This brief records a search among 16 crystals of three elements for a minimum direct gap of 1.8 eV (tolerance 0.1 eV). Each candidate is calculated in turn with FLEUR at the WC level. The structures used here are those obtained from an earlier relaxation with HSE06. For all candidates, the mean atomic mass is available in advance, as follows.

| candidate | mean atomic mass (u) |
|---|---|
| GaCuTe2 (I-42d) | 97.12 |
| Mg3HgTe4 (P-43m) | 97.99 |
| Al2CdTe4 (P-42m) | 96.68 |
| SiPb6O8 (F-43m) | 93.29 |
| AlCuTe2 (I-42d) | 86.43 |
| BaTiO3 (Amm2) | 46.64 |
| CaCu2S2 (P-3m1) | 46.26 |
| AlBiO3 (R-3c) | 56.79 |
| AlBN2 (R3m) | 16.45 |
| MgCdTe2 (P-4m2) | 97.98 |
| Mg4Te3S (Cm) | 64.01 |
| LiNbO3 (P4mm) | 29.57 |
| Al2GeSe (I-42d) | 51.39 |
| HgPbS2 (P-4m2) | 117.98 |
| BiVO4 (I4_1/amd) | 53.99 |
| Mg3CdTe4 (P-43m) | 86.97 |

Earlier results for crystals of three elements show that those with a higher mean atomic mass mostly have a smaller minimum direct gap. This relation guides the choice of the next candidate.

The first result, for AlBN2, is 3.9 eV. The value lies above the target. Moving to a higher mean atomic mass, the next choice is Mg3CdTe4 (mean atomic mass: 86.97 u), with the result 1.7 eV. This candidate satisfies the target within the tolerance, which completes the search after two runs.